At what share of Al replaced by In is the linear thermal expansion coefficient at 300 K of AlSb (zinc blende) equal to 5.4 ×10⁻⁶/K, within 0.1 ×10⁻⁶/K? We answer with PBEsol runs in VASP. Runs are possible only at 0, 25, 50, 75 and 100 %.

Start at 25 %: the result is 4.3 ×10⁻⁶/K. Too low. A single run does not tell the direction, so we try 0 % as well and get 3.9 ×10⁻⁶/K. The last two runs, joined by a straight line, meet the target at about 94 %. At 100 %, the nearest setting, the result is 5.4 ×10⁻⁶/K. This lies within the tolerance, so the search ends after three runs.

All runs described above appear in the table below, in the sequence in which they were carried out.

<table>
<tr><th>share replaced (%)</th><th>linear thermal expansion at 300 K (×10⁻⁶/K)</th></tr>
<tr><td>25</td><td>4.3</td></tr>
<tr><td>0</td><td>3.9</td></tr>
<tr><td>100</td><td>5.4</td></tr>
</table>